One of 15 crystals that contain silicon is wanted whose band gap is 0.995 eV within 0.200 eV. The band gap comes from PBEsol+D3(BJ) runs in VASP, one crystal per run. Relaxation of the structures had been done earlier, with PBEsol. For all candidates, the mean atomic mass is known in advance:

```
candidate         mean atomic mass (u)
SiO2 (C222_1)                    20.03
Ca3SiO (Imma)                    32.86
SiGe2Pb (R3m)                    95.14
Si5PbN8 (R-3m)                   32.83
Si3Ge3N8 (Pm)                    29.59
Cs2SiSe3 (C2/m)                  88.47
Si5GeN8 (R-3m)                   23.22
ZnSiN2 (R3m)                     30.37
ZnSiN2 (P3m1)                    30.37
Si3Ge3N8 (C2)                    29.59
SiGe3Sn2 (Cm)                    80.57
Si3N4 (P6_3/m)                   20.04
Si2GeN4 (P2_1/m)                 26.40
Si4SnC5 (Cm)                     29.11
SiGeO4 (P321)                    27.45
```

Among crystals that contain silicon, a higher mean atomic mass has mostly gone with a smaller band gap in earlier results, and the search uses this. Si2GeN4 comes first and gives 3.644 eV. Too high, so next comes a crystal with a higher mean atomic mass: SiGe3Sn2, at 80.57 u. It gives 0.000 eV. The result is below the target. We move to a lower mean atomic mass and take Ca3SiO (32.86 u), which gives 0.000 eV. Too low, so next comes a crystal with a lower mean atomic mass: SiGeO4, at 27.45 u. It gives 3.589 eV. Since that is too high, Si5PbN8, with a higher mean atomic mass of 32.83 u, is next. Result: 1.044 eV. It meets the target 0.995 eV, and the search ends with this crystal.